**Finding the strain along [110] under uniaxial stress that gives TiNbN2 (P4/mmm) a chosen volume per atom**

This section searches for the strain along [110] under uniaxial stress that brings the volume per atom of TiNbN2 (P4/mmm) to 10.326 Å³, to within 0.007 Å³, using rev-vdW-DF2 calculations in VASP. Calculations can be run only at the settings -1, -0.5, 0, +0.5 and +1 %, so the answer has to be taken from among these values.

The first run, at 0 %, gives 10.273 Å³. Here the value is too low, and stretching a crystal usually gives it more volume. This points to +1 % as the next setting, which yields 10.345 Å³. The runs at 0 % and +1 % bracket the target. The next run, at +0.5 %, gives 10.309 Å³. The search ends without a match. The target, 10.326 Å³, lies between the results of the neighbouring settings +0.5 % and +1 %, and both miss it by more than the tolerance. The nearest is +0.5 % at 10.309 Å³, and linear interpolation places the target near +0.74 %.